The in-plane stress of TiVO4 (I-4m2) should come to 2.539 GPa, give or take 0.500 GPa. We vary the biaxial strain in the (110) plane and compute the in-plane stress with PBEsol in Quantum ESPRESSO. The available settings are -2.4, -1.2, +1.2 and +2.4 %. No other settings can be run.

First run: -1.2 %, giving -2.525 GPa. The current value is too low, and more stretching needs more tensile stress. We therefore try +2.4 % and get 4.772 GPa. From the last two runs, a straight line hits the target at roughly +1.3 %. At +1.2 %, the closest setting, the result is 2.416 GPa. This lies within the tolerance of the target. The search took three runs.